We search 11 tin-doped crystals for a substitution energy of 5.298 eV within 0.200 eV, computing one candidate at a time with SevenNet-l3i5+D3(BJ) in SevenNet.

For each candidate we already know the distance to the site's neighbours from previous calculations, as the table shows.

| candidate | crystal structure | defect | mean distance to neighbours (Å) |
|---|---|---|---|
| GaInSe2 | P6_3mc | Sn-doped, −1.5% biaxial strain in the (0001) plane, cell of 32 atoms | 2.71 |
| Sc2Ga2InN5 | R3m | Sn-doped, cell of 40 atoms | 2.21 |
| Al3Ga2InP6 | Cm | Sn-doped, cell of 36 atoms | 2.51 |
| Ga3InS4 | P3m1 | Sn-doped, cell of 32 atoms | 2.53 |
| Al2Ga2InSb5 | R3m | Sn-doped, cell of 40 atoms | 2.66 |
| AlGa3Sb4 | R3m | Sn-doped, cell of 32 atoms | 2.82 |
| Zr3HfO8 | Amm2 | Sn-doped, cell of 24 atoms | 2.02 |
| Al2B3N5 | Cm | Sn-doped, cell of 30 atoms | 2.01 |
| LuSc2N3 | Immm | Sn-doped, cell of 30 atoms | 2.26 |
| SbSI | Pnma | Sn-doped, cell of 24 atoms | 2.72 |
| Pd3P2S8 | P-3m1 | Sn-doped, cell of 26 atoms | 2.40 |

Past results for tin-doped crystals guide the search. In these crystals a larger distance to the site's neighbours mostly means a lower substitution energy.

First you compute Sn-doped AlGa3Sb4 and get 0.521 eV. To raise the value, you take Sn-doped LuSc2N3, with a smaller distance to the site's neighbours (2.26 Å), and obtain 4.234 eV. Joining the last two results by a straight line, you expect the target at a distance to the site's neighbours of about 2.10 Å. You pick Sn-doped Zr3HfO8, at 2.02 Å, and get 5.337 eV. The value is close enough to 5.298 eV, so this crystal is the answer.